We look for a crystal among 8 crystals that contain zinc with a formation energy of -1.35 eV/atom, to within 0.06 eV/atom. Each run covers one candidate, with SevenNet-l3i5 in SevenNet.

Each candidate's mean atomic mass is known beforehand:

| candidate | structure | mean atomic mass (u) |
|---|---|---|
| Zn2CdS3 | Cmc2_1 | 56.56 |
| ZnPtSi | half-Heusler | 96.18 |
| ZnHgSe2 | P3m1 | 105.98 |
| ZnCu2GeSe2S2 | Fmm2 | 60.90 |
| Zn4TeSe3 | P3m1 | 78.25 |
| BaZnSeO | Pm | 74.42 |
| Mg3Zn5O8 | Pm | 32.99 |
| SrZnO2 | R-3m | 46.25 |

For crystals that contain zinc, earlier results link a higher mean atomic mass mostly to a higher formation energy. The next candidate is chosen accordingly. We start with ZnCu2GeSe2S2. Its formation energy comes out as -0.40 eV/atom. Above target. The next candidate, SrZnO2, has a lower mean atomic mass of 46.25 u and gives -2.00 eV/atom. Linear estimate from the last two results: mean atomic mass about 52.20 u. Nearest remaining: Zn2CdS3, with 56.56 u, giving -0.75 eV/atom. The search has ended without a match. The results so far and the search rule put the wanted mean atomic mass between 46.25 u and 56.56 u, but no untried candidate falls in that range. The closest result came from Zn2CdS3, with -0.75 eV/atom.